**Selecting a crystal from the crystals that contain arsenic by its minimum direct gap**

Calculations with FLEUR at the LDA level were carried out candidate by candidate to find which of 9 crystals that contain arsenic has a minimum direct gap of 0.54 eV within 0.04 eV. All calculations were carried out on structures that had been relaxed beforehand using rev-vdW-DF2. For every candidate, the mean atomic mass was available beforehand and is given below.

| candidate | mean atomic mass (u) |
|---|---|
| BAs (P-6m2) | 42.9 |
| Ge2As2Te4S (R3m) | 93.1 |
| BAsN2 (R3m) | 28.4 |
| Sn4AsClF4 (Cm) | 66.1 |
| Pb2SbAsTe5 (P3m1) | 138.8 |
| B2AsN (P-6m2) | 27.6 |
| PtAsF (P3m1) | 96.3 |
| Ge2BiAsTe5 (P3m1) | 118.6 |
| AsN (Cmc2_1) | 44.5 |

For crystals that contain arsenic, earlier results indicate that the minimum direct gap is mostly smaller where the mean atomic mass is higher. We use this to guide the choice. The search starts with BAsN2, which yields a minimum direct gap of 1.41 eV. With the result above the target, we turned to Ge2As2Te4S, whose mean atomic mass of 93.1 u is higher, and found 0.47 eV. Since the result falls short of the target, we moved to a lower mean atomic mass and calculated AsN (44.5 u), obtaining 1.63 eV. Being too high, this led us to a candidate with a higher mean atomic mass, namely Sn4AsClF4 (66.1 u), for which the calculation gives 0.52 eV. Since this lies within the tolerance, this crystal is the one that was looked for, and four runs were needed in all.